Which of 13 crystals of two elements has a mean nearest-neighbour distance of 1.87 Å, within 0.03 Å? Calculations with PET-OMAD-S in UPET, one candidate at a time, can find out.

Each candidate comes with a known mean atomic mass, shown in the following table.

```
candidate            mean atomic mass (u)
La2Tl (P6_3/mmc)                    160.7
InPd2 (Pnma)                        109.2
AlCu (WC type)                       45.3
Y5Sb3 (P6_3/mcm)                    101.2
WSi2 (fluorite)                      80.0
AlCu (R-3m)                          45.3
Be2C (antifluorite)                  10.0
MgPd3 (Cmmm)                         85.9
ZrC (zinc blende)                    51.6
SiSe2 (C2)                           62.0
LiCu (P4/mmm)                        35.2
LiTl (CsCl type)                    105.7
VAl3 (I4/mmm)                        33.0
```

Earlier results for crystals of two elements show that those with a higher mean atomic mass mostly have a larger mean nearest-neighbour distance as well, which helps guide the choice.

1. Starting with La2Tl, the calculation gives 3.30 Å.
2. Since the value is above the target, Be2C follows, its mean atomic mass of 10.0 u being lower. It returns 1.87 Å.

This is the crystal the search was looking for, found after two runs.